## Finding the share of Ge replaced by Sn that gives SiGe2C (Pmn2_1) a set mean nearest-neighbour distance

The task was to find the share of Ge replaced by Sn that brought the mean nearest-neighbour distance of SiGe2C (Pmn2_1) to 2.1201 Å, within 0.0070 Å. Calculations were done with PBEsol in GPAW. Runs were possible only at 0, 37.5, 50, 87.5 and 100 %.

We started at 87.5 %, which gave 2.2036 Å.

The result exceeded the target. To find the direction, a second run followed at 37.5 %, which gave 2.1226 Å.

This met the target of 2.1201 Å within the tolerance after two runs in total.